The aim is an in-plane stress of -6.133 GPa for MgZnCdO3 (P3m1), within 0.600 GPa, by changing the biaxial strain in the (11-20) plane. Each setting was calculated with r2SCAN, using VASP. One thing to be aware of is that the setting cannot be varied freely. Runs are possible at -2, -1, +1 and +2 % and at no other values.

At +1 %, the starting point, the result is 2.911 GPa.

The current result is too high, and more stretching needs more tensile stress. Putting those two together, the next setting to try was -2 %. It gave -6.237 GPa.

This result is within the tolerance, which ends the search.

Exactly -6.133 GPa would lie at about -1.97 %, judging by interpolation between the runs.